Finding the pressure that gives ZnCu (CsCl type) a target lattice parameter a

For ZnCu (CsCl type), the pressure is varied until the lattice parameter a reaches 2.844 Å within 0.004 Å. Each run is a PBE+D3 calculation in CP2K. The data set covers 0, 4, 8 and 12 GPa and no intermediate settings.

The search opens with a run at 4 GPa, which gives 2.890 Å.

So far the result is too high, and pressure usually shortens the lattice parameters. This points to 8 GPa as the next setting. It gives 2.867 Å.

A straight line through the last two runs reaches the target at about 12.0 GPa. The nearest available setting is 12 GPa, which gives 2.846 Å.

This is within the tolerance, so the search ends here.